The task is to find a transverse speed of sound of 3.17 km/s, within 0.08 km/s, among 9 crystals of three elements. Candidates are calculated one at a time using PET-OMat-S in UPET. Earlier calculations already provide the mean nearest-neighbour distance for every candidate, listed here.

\begin{tabular}{lrr}
\hline
candidate & structure & mean nearest-neighbour distance (Å) \\
\hline
FeCoNi6 & P4/mmm & 2.484 \\
VIr3O8 & Cmmm & 1.967 \\
Al3InCu2 & Fmm2 & 2.594 \\
Al3GaFe2 & C2 & 2.509 \\
GaBN2 & P3m1 & 1.663 \\
Si10GePb & Cm & 2.396 \\
Al4TeS3 & Pm-3m & 2.706 \\
In3As2P & I-4m2 & 2.637 \\
TiNb3O8 & P2/m & 2.022 \\
\hline
\end{tabular}

The choice is guided by earlier results for crystals of three elements: where the mean nearest-neighbour distance is larger, the transverse speed of sound is mostly lower.

The calculation for Si10GePb, the first candidate, yields a transverse speed of sound of 3.69 km/s. This is too high, so the next candidate has a larger mean nearest-neighbour distance: Al3InCu2, with 2.594 Å. It gives 1.97 km/s. Linear estimate from the last two results: a mean nearest-neighbour distance of about 2.456 Å. The nearest remaining candidate, FeCoNi6 at 2.484 Å, gives 3.24 km/s. The result is close enough to 3.17 km/s, and this crystal completes the search.